Goal: find, among 11 crystals of space group I-4m2, a crystal whose effective electron mass is 0.51 mₑ within 0.02 mₑ. Calculations use r2SCAN in VASP, one candidate at a time.

Known minimum direct gaps of the candidates, taken from earlier calculations:

```
candidate	minimum direct gap (eV)
Zn3TeS2	1.7
Ga2InN3	1.0
Y2CuPSe2	1.4
Zn2BeSeS2	3.0
Ga4InN5	1.3
Ga4InP5	1.7
Ga4InAs5	0.6
CaMgHN	2.3
HfGeO4	4.0
AlIn2SbAs2	0.5
Zn3SeS2	2.3
```

Earlier results for crystals of space group I-4m2 show that those with a larger minimum direct gap mostly have a larger effective electron mass. This guides the choice among the candidates.

A first calculation on Ga4InP5 returns 0.25 mₑ.

Too low. Next is Zn2BeSeS2, which has a larger minimum direct gap (3.0 eV), giving 0.21 mₑ.

Against expectation, Zn2BeSeS2 lands further from the target. Clearly minimum direct gap is not the only factor, and the search continues. With the value too low, HfGeO4 comes next for its larger minimum direct gap of 4.0 eV, and it gives 0.52 mₑ.

That matches the target within tolerance, and the search ends with this crystal.